This search goes through 8 crystals that contain zinc to find one with an electron mean free path at 300 K of 16.25 nm within 0.50 nm. The calculations use PBEsol in the unnamed plane-wave code, one crystal at a time. For each candidate, the Drude plasma energy is already known from previous calculations. The values are:

```
candidate            Drude plasma energy (eV)
Sc2ZnGa (P4/mmm)                         3.73
HfZn3 (Fm-3m)                            4.37
Ti3Zn2W (P4/mmm)                         3.61
HfZn2 (cubic Laves)                      3.94
ZnPt3 (Cu3Au type)                       6.47
SrZn5 (P6/mmm)                           5.99
Zn3Pt (P-6m2)                            7.00
ZnNiCu2 (P4/mmm)                         5.88
```

Earlier results for crystals that contain zinc show that those with a higher Drude plasma energy mostly have a longer electron mean free path at 300 K. This guides the choice of the next candidate.

A first calculation, for ZnNiCu2, yields 30.54 nm. That is above the target, so we choose Ti3Zn2W, whose Drude plasma energy of 3.61 eV is lower. It gives 3.82 nm. Following a straight line through the last two results, the target should lie near a Drude plasma energy of 4.67 eV. The closest remaining candidate, HfZn3 at 4.37 eV, gives 9.26 nm. According to the search rule and the results of the three runs made so far, the wanted Drude plasma energy lies between 4.37 eV and 5.88 eV. None of the crystals not yet tried lies in that range. The search therefore ends without a match, the closest result being that of HfZn3 at 9.26 nm.